Which of 9 crystals of space group R3 has a density of 5.547 g/cm³, within 0.100 g/cm³? I calculate the density with MACE-MPA-0 in MACE 0.3.16, one candidate at a time.

I already have the mean atomic mass for every candidate, as listed here.

```
candidate   mean atomic mass (u)
BaSrScBiO6                    57
YAl4In3O12                    37
Lu2ScAlO6                     52
Li2TiMoO6                     25
Co3NiSi3Ge                    49
Hf2FeCuO6                     57
ZnGeSn2O6                     47
Ga8AsP7                       53
MgZnSn2O6                     42
```

Earlier results for crystals of space group R3 show that those with a higher mean atomic mass mostly have a higher density. I used this to choose among the candidates.

For ZnGeSn2O6, the first candidate, I get 6.234 g/cm³. Since the value is above the target, I choose MgZnSn2O6, whose mean atomic mass is lower at 42 u. Its result is 5.957 g/cm³. Drawing a straight line through the last two results, I expect the target at a mean atomic mass of about 35 u. YAl4In3O12, with 37 u, is nearest and gives 5.506 g/cm³. With this result, the search is complete. This is the crystal I was after.